**Screening crystals that contain zinc for a wanted value of band gap**

Here I look among 12 crystals that contain zinc for one with a band gap of 2.7 eV within 0.2 eV, calculating each candidate in turn with HSE06@PBE in GPAW 26.7.0. I did not relax the structures again, as this had been done beforehand with PBE.

I use the known mean atomic mass of the candidates, given in the following table.

```
candidate            mean atomic mass (u)
MgZn2O3 (Cc)                        33.84
KNaZn2F6 (Fm-3m)                    30.68
CaZnF4 (I4_1/a)                     30.24
ZnIn4HgS8 (F-43m)                   70.12
Mg3ZnGe2Sn2N8 (P1)                  39.56
HfZn2GeO6 (R3)                      47.79
MgZn4CdSe2S4 (C222)                 57.03
ZnSiO3 (R-3)                        28.29
Zn2SeS (R3m)                        60.45
Na4Zn4AsP3 (P-43m)                  43.44
MgZn3Te4 (Cm)                       91.36
Mg3ZnGe4O12 (C2)                    31.04
```

In earlier results for crystals that contain zinc, the band gap is mostly smaller when the mean atomic mass is higher. This tells me which candidate to try. For Mg3ZnGe4O12, my first candidate, I obtain 4.1 eV. Too high. I move to a higher mean atomic mass and choose Na4Zn4AsP3 (43.44 u), which gives 1.0 eV. Linear estimate: a mean atomic mass of about 36.64 u. Among the remaining crystals MgZn2O3 is closest, with 33.84 u, and I find 3.2 eV. I draw a straight line through the last two results. It meets the target at a mean atomic mass near 36.02 u, so I take Mg3ZnGe2Sn2N8, with 39.56 u, and get 2.5 eV. This crystal is the answer, and I need no further candidates.